Among 12 crystals of two elements, the aim is to find one whose mean nearest-neighbour distance equals 1.8971 Å to within 0.0500 Å. Candidates are calculated one after another with revPBE+D3(BJ) in CP2K. Each candidate's mean atomic mass is known in advance and appears in the following table.

```
candidate,structure,mean atomic mass (u)
AlSb,zinc blende,74.4
BN,rock salt,12.4
LaH2,fluorite,47.0
K3Bi,Fm-3m,81.6
CaF2,fluorite,26.0
AlSb,rock salt,74.4
AuHg3,Cu3Au type,199.7
Al2O3,C2/m,20.4
As2S3,C2/m,49.2
InS,C2/m,73.4
BAs,wurtzite,42.9
ZnO,zinc blende,40.7
```

Among crystals of two elements, a higher mean atomic mass mostly goes with a larger mean nearest-neighbour distance, according to earlier results. The search makes use of this. The first candidate is LaH2, with a mean nearest-neighbour distance of 2.4169 Å. This result is too high, so the next candidate has a lower mean atomic mass: BN, with 12.4 u. It gives 1.7340 Å. From a linear estimate, the target corresponds to a mean atomic mass of about 20.7 u. The search continues with Al2O3 (C2/m), whose mean atomic mass of 20.4 u is nearest, and obtains 1.7851 Å. Because the result is too low, CaF2 is calculated next. Its mean atomic mass of 26.0 u is higher, and it yields 2.3912 Å. Taken together with the rule that guided the search, the results so far place the mean atomic mass of the wanted crystal between 20.4 u and 26.0 u. None of the untried candidates has a mean atomic mass in that interval, so the search ends here after four runs. The closest result was that of Al2O3 (C2/m), at 1.7851 Å.